**Crystals that contain thorium screened by maximum zone-centre phonon frequency without LO shift**

This experiment searches 11 crystals that contain thorium for a maximum zone-centre phonon frequency without LO shift of 116.40 cm⁻¹, with a tolerance of 8.00 cm⁻¹. The maximum zone-centre phonon frequency without LO shift of each candidate is obtained separately with PBEsol in the unnamed plane-wave code.

For each candidate, the volume per atom is already available from previous calculations, as follows.

| candidate | structure | volume per atom (Å³) |
|---|---|---|
| ThNi2Si2 | I4/mmm | 15.48 |
| ThGeS | I4/mmm | 21.66 |
| ThInIr | P-62m | 22.07 |
| ThPb2 | P4/nmm | 30.07 |
| ThNi2Ge2 | I4/mmm | 16.41 |
| ThAl | Cmcm | 25.85 |
| Th2Ag | I4/mcm | 26.77 |
| ThKCuS3 | Cmcm | 24.26 |
| ThRu2Pb2 | I4/mmm | 22.37 |
| ThTiB4 | Cmmm | 11.16 |
| ThNaCuS3 | Cmcm | 21.92 |

Earlier results for crystals that contain thorium show that those with a larger volume per atom mostly have a lower maximum zone-centre phonon frequency without LO shift. This guides the choice of candidates. First to be calculated is ThGeS, with 272.20 cm⁻¹. Above target. Next: ThAl, larger volume per atom (25.85 Å³). Result: 350.08 cm⁻¹. For ThAl the value moved in the wrong direction. The volume per atom is thus not the only factor, and further candidates are calculated. Since the value lies above the target, ThPb2 is chosen for its larger volume per atom of 30.07 Å³. Its result is 117.06 cm⁻¹. The result matches the target of 116.40 cm⁻¹, so this crystal is the one looked for, found after three runs.